We now ask which of 10 crystals that contain selenium has a band gap of 1.819 eV, within 0.080 eV, calculating the band gap for one candidate at a time with PBE0@PBE in GPAW. All crystal structures had first been relaxed with PBE, and the calculations were then carried out on those structures.

The mean atomic mass of each candidate is known beforehand and is listed below.

\begin{tabular}{lr}
\hline
candidate & mean atomic mass (u) \\
\hline
Zn2Pb4Te5Se (Pm) & 139.7 \\
ZnCdSeS (I2\_12\_12\_1) & 72.2 \\
Na3PSe4 (P-42\_1c) & 52.0 \\
Al2SeS (Pmn2\_1) & 41.2 \\
CsNaSe (P4/nmm) & 78.3 \\
BeCdTeSe (P3m1) & 82.0 \\
Cd2TeSe (P-4m2) & 107.8 \\
Cd2SeSO8 (Amm2) & 38.7 \\
MgPb4Se2S3 (Cm) & 110.7 \\
AlGaAg2Se4 (I-42m) & 78.5 \\
\hline
\end{tabular}

Within crystals that contain selenium, earlier results show that a smaller band gap is mostly found together with a higher mean atomic mass, and we let this guide the choice. We start with BeCdTeSe, whose band gap comes out as 2.674 eV. Since the result is too high, Cd2TeSe comes next. Its mean atomic mass of 107.8 u is higher. The calculation gives 1.831 eV. With this result inside the tolerance, we have found the crystal we were looking for.